A crystal of the required density among crystals that contain tantalum

We searched among 11 crystals that contain tantalum for one with a density of 5.99 g/cm³, within 0.30 g/cm³, calculating the density of one candidate at a time with r2SCAN in the unnamed code. The table below listed the candidates with their mean atomic mass, which was known before the search began.

\begin{tabular}{lrr}
\hline
candidate & structure & mean atomic mass (u) \\
\hline
TaMoC2 & P-6m2 & 75.23 \\
YTiTa2O8 & C2 & 52.22 \\
Ti2TaSi6 & C222 & 49.47 \\
HfTaSi2 & P2\_1/m & 103.90 \\
KNaTa2O6 & P4/mmm & 52.00 \\
TaAlCoRu & P4mm & 91.98 \\
ZrTa2SiC4 & P3m1 & 66.16 \\
TiTa3Al2C2 & P3m1 & 83.59 \\
Ta2W & P-3m1 & 181.91 \\
TaRuWMo & F-43m & 140.45 \\
TiTaCN & P3m1 & 63.71 \\
\hline
\end{tabular}

For crystals that contain tantalum, earlier results indicated that a higher mean atomic mass mostly went with a higher density. We used this to choose among the candidates.

The first candidate was KNaTa2O6, whose density came out as 6.92 g/cm³.

The last value exceeded the target, so Ti2TaSi6, with its lower mean atomic mass of 49.47 u, was calculated next, giving 5.82 g/cm³.

The value was close enough to 5.99 g/cm³, and the search stopped with this crystal.